Search among crystals of space group C222 for a specified density of states near the Fermi level

Using GPAW with LDA, the density of states near the Fermi level is calculated for candidates from 8 crystals of space group C222, one at a time, until one reaches 0.48 states/eV per atom within 0.01 states/eV per atom. Note on method: the structures were relaxed with PBEsol ahead of, and independently of, the calculations reported here.

The mean atomic mass is already known for every candidate and is listed below.

```
candidate,mean atomic mass (u)
Pd2SiGe,78.39
NbW2Si6,69.90
AgAuSn8,125.45
SiGeSn2,84.53
In8CdNi,108.97
CdNiPb8,182.87
CdNiGe8,75.21
CdNiBi8,184.29
```

For crystals of space group C222, previous results indicate that the density of states near the Fermi level is mostly higher where the mean atomic mass is higher, and the search makes use of this.

Pd2SiGe is taken first, and its density of states near the Fermi level is 0.38 states/eV per atom. The result lies below the target. The next choice, AgAuSn8, has a higher mean atomic mass of 125.45 u and gives 0.46 states/eV per atom. This is too low, so a crystal with a higher mean atomic mass comes next: CdNiPb8, whose mean atomic mass is 182.87 u. It gives 0.53 states/eV per atom. No crystal meeting the requirement was identified. The results gathered so far, together with the selection rule, indicate a mean atomic mass in the range 125.45 u to 182.87 u. There is no untried candidate in that range. Of the crystals examined, AgAuSn8 came nearest, at 0.46 states/eV per atom.